We look for the pressure that brings the Young's modulus of TiAl (P4/mmm) to 164.7 GPa, with a tolerance of 1.0 GPa. Each run uses PET-OMAD-S in UPET. For this task, you pick your runs from 0, 2, 4, 6 and 8 GPa and from nothing else.

Run one uses 0 GPa and returns 157.1 GPa. Since the first run sits at an end of the available range and falls short of the target, the search continues on the one side that is left. The next run uses 2 GPa and gives 164.3 GPa. That meets the target within the tolerance. The search ends here, after two runs.